### Searching crystals that contain tellurium for a target elastic constant C11

Search over 12 crystals that contain tellurium for an elastic constant C11 of 137.4 GPa, within 4.0 GPa. One r2SCAN calculation per candidate, run in VASP. From earlier calculations, the volume per atom of each candidate is known:

| candidate | volume per atom (Å³) |
|---|---|
| K3TeF (Pm-3m) | 29.0 |
| SrTe (rock salt) | 37.8 |
| MgBeHg2Te4 (P3m1) | 31.9 |
| In3AuSb2Te2 (P-4m2) | 34.3 |
| Mg2CdTe2Se (P3m1) | 31.6 |
| Rh3Pb2Te2 (R-3m) | 22.1 |
| CaTeO4 (I4_1/a) | 13.2 |
| MgBeCd2Te4 (P3m1) | 31.7 |
| CdHg2Te2S (P3m1) | 32.2 |
| In2HgTe4 (I-42m) | 36.1 |
| Al3CuAs2Te2 (P-4m2) | 25.0 |
| CrTe (rock salt) | 23.6 |

The choice of candidates follows a trend seen earlier for crystals that contain tellurium. Those with a larger volume per atom mostly have a lower elastic constant C11.

The first candidate is SrTe. Its elastic constant C11 comes out as 82.4 GPa. Too low. K3TeF, whose volume per atom is 29.0 Å³, is smaller in volume per atom and gives 48.2 GPa. K3TeF went the wrong way despite its volume per atom, so the volume per atom alone does not decide. Continuing. To bring the value up, CaTeO4 is chosen for its smaller volume per atom (13.2 Å³). Result: 164.9 GPa. Above target. Next is CrTe, with a larger volume per atom of 23.6 Å³: 139.7 GPa. The result is close enough to 137.4 GPa, and the search ends with this crystal.